The aim here is to find the pressure at which the lattice parameter c of Cd4SnTe2S3 (I4mm) reaches 28.388 Å, to within 0.010 Å. This was done with calculations using PET-OMat-S in UPET 0.3.1. It should be said that runs could only be carried out at 0, 0.5, 1 and 1.5 GPa, and no intermediate settings were considered.

Starting at 0 GPa gives a value of 28.547 Å.

It is known that pressure usually shortens the lattice parameters. As the result up to this point was too high, this pointed towards 1 GPa, which gave 28.389 Å.

This lies close enough to the target of 28.388 Å, and the search was therefore stopped after two runs.